This workflow searches 12 crystals that contain zinc for a band gap of 0.84 eV, accepting results within 0.10 eV. Each candidate is calculated in turn with HSE06+D3(BJ) in VASP. The crystal structures were relaxed beforehand with PBEsol. Below, the candidates are listed together with their mean atomic mass, which is known beforehand.

```
candidate	mean atomic mass (u)
Zn3SeS2 (I-4m2)	56.5
MgZnCd2O4 (Amm2)	47.3
KZnBi (P4/nmm)	104.5
Zn5SnS6 (P3m1)	53.2
ZnBeTeSe (P3m1)	70.2
Zn5HgS6 (P3m1)	60.0
Zn2Hg2SeS3 (P3m1)	88.4
Li2ZnCl4 (spinel)	31.6
ZnS (zinc blende)	48.7
Zn4CdS5 (R3m)	53.4
ZnHgSeS (P3m1)	94.3
ZnIn2Se4 (I-4)	87.3
```

The search draws on a trend seen in earlier results for crystals that contain zinc, where a higher mean atomic mass mostly comes with a smaller band gap.

We begin with Zn5SnS6, which gives 0.98 eV.

The result lies above the target. We therefore move to a higher mean atomic mass and try Zn3SeS2 (56.5 u), which gives 3.06 eV.

This goes against expectation: Zn3SeS2 brings the value further from the target, so factors other than the mean atomic mass play a part. The search proceeds. Since the value is too high, Zn2Hg2SeS3 is tried next because of its higher mean atomic mass of 88.4 u. Its result is 0.79 eV.

This crystal meets the target of 0.84 eV, which concludes the search after three runs.